The aim is to find the biaxial strain in the (001) plane at which the volume per atom of LuYV2O8 (I-4m2) reaches 13.388 Å³, within 0.030 Å³. This is determined by calculations with PET-OMAD-S+D3(BJ) in UPET. Runs can be carried out at 0, +1, +2 and +3 % only.

A first calculation is carried out at 0 %. It gives 12.793 Å³.

The present value is too low. As stretching a crystal usually gives it more volume, the appropriate next setting is +2 %. The calculation at this setting gives 13.180 Å³.

On a linear estimate from the last two runs, the target lies near +3.1 %. The closest setting available is +3 %, and the result there is 13.383 Å³.

This result is within the tolerance, and the search ends after three runs.